Which of 15 films with (11-20) faces has an ionisation energy within 0.040 eV of 5.723 eV? Candidates are calculated one by one with PBE+D3(BJ) in SIESTA. The calculations use geometries relaxed earlier with PBE. The band gap of each candidate is known from earlier calculations and is listed below.

| candidate | crystal structure | film | band gap (eV) |
|---|---|---|---|
| AlGaPN(11-20) | R3m | 3.5 Å | 2.5 |
| MgAlInO4(11-20) | R3m | 5.0 Å | 1.6 |
| GaInAs2(11-20) | R3m | 10.6 Å | 0.8 |
| AlIn4As3P2(11-20) | R3m | 4.2 Å | 1.9 |
| Al2Ga3As5(11-20) | R3m | 8.1 Å | 1.1 |
| MgHgTeSe(11-20) | R3m | 11.2 Å | 1.3 |
| Ga2In3As3P2(11-20) | R3m | 8.4 Å | 1.2 |
| Al2Ga3As4P(11-20) | R3m | 6.0 Å | 0.4 |
| AlGa2As2P(11-20) | P3m1 | 8.0 Å | 1.2 |
| Al3GaAs3P(11-20) | R3m | 6.0 Å | 0.4 |
| Zn3CdS4(11-20) | P3m1 | 7.8 Å | 2.6 |
| Mg5Se2S3(11-20) | R3m | 6.2 Å | 3.0 |
| Zn4CdTeS4(11-20) | R3m | 6.0 Å | 2.1 |
| LiInTe2(11-20) | P3m1 | 9.2 Å | 1.1 |
| Mg2ZnCdO4(11-20) | R3m | 7.8 Å | 1.3 |

For films with (11-20) faces, earlier results link a larger band gap with a higher ionisation energy in most cases. Candidates are picked on that basis.

For the first candidate, GaInAs2(11-20), the ionisation energy comes out as 4.806 eV. The value falls short of the target, so the search moves to a larger band gap. Mg5Se2S3(11-20), at 3.0 eV, gives 5.897 eV. Joining the two most recent results by a straight line indicates a band gap of about 2.6 eV. Among those left, Zn3CdS4(11-20) (2.6 eV) lies nearest and gives 6.056 eV. Against the trend, Zn3CdS4(11-20) moves the result away from the target. The search continues, with band gap treated as a guide rather than a rule. To bring the value down, AlIn4As3P2(11-20) is calculated next, with a smaller band gap of 1.9 eV. It yields 5.244 eV. On a linear estimate, the target corresponds to a band gap of about 2.3 eV. Among the candidates not yet tried, Zn4CdTeS4(11-20) is closest with 2.1 eV. Its result is 5.639 eV. Below target. Next is AlGaPN(11-20), chosen for its larger band gap (2.5 eV), with the result 5.731 eV. This crystal meets the target, which ends the search.